For MgHgTeSe (R3m), the strain along [1-100] under uniaxial stress is to be found at which the mean nearest-neighbour distance equals 2.692 Å within 0.001 Å. To this end, a series of calculations is performed in VASP 6.6.1 with r2SCAN. Runs were possible at -4.5, -3, -1.5 and 0 % only, and the discussion below is confined to these settings.

A first run is made at −1.5 %, yielding 2.683 Å. At 0 %, the calculation gives 2.692 Å. This setting was selected because the preceding value was too low and because stretching a crystal usually moves its atoms apart. As this value is within the tolerance of the target, the search is concluded, having required two runs in total.